Matching a target electron affinity among films with (110) faces

The aim is to find, among 14 films with (110) faces, one with an electron affinity of 3.14 eV, give or take 0.10 eV. Candidates are calculated one by one with rSCAN in VASP. The structures used here had been relaxed beforehand with a different method, PBE. For every candidate, earlier calculations provide the band gap, listed below.

```
candidate       crystal structure                     film  band gap (eV)
TaAlO4(110)                I4_1md                    9.2 Å           3.49
PbS(110)                rock salt                   10.6 Å           0.25
Na2Se(110)           antifluorite                   19.4 Å           2.36
BeSiN2(110)                 I-42d                    5.8 Å           3.43
SiGe(110)             zinc blende         21.8 Å, H-capped           1.01
Al5Sb2As3(110)                  –  10 Å, Sb at the surface           0.53
Al5As3P2(110)                   –   10 Å, P at the surface           1.12
CsI(110)                CsCl type                   16.5 Å           3.94
PbSe(110)               rock salt                   13.2 Å           1.19
TiSnS4(110)                  Imma                   10.2 Å           1.06
LiBO2(110)                  I-42d                    8.9 Å           6.26
Na2BrF(110)                P4/mmm                   11.2 Å           5.19
RbNaHI(110)                  P4mm                   12.3 Å           3.54
CdS(110)              zinc blende                    8.4 Å           2.02
```

Previous results for films with (110) faces point to a simple pattern. Where the band gap is larger, the electron affinity is mostly smaller, and the search follows that.

For the first candidate, Al5As3P2(110), the calculated electron affinity is 4.60 eV. Above target. Next is BeSiN2(110), chosen for its larger band gap (3.43 eV), and it gives 3.14 eV. This crystal meets the target, so the search is done.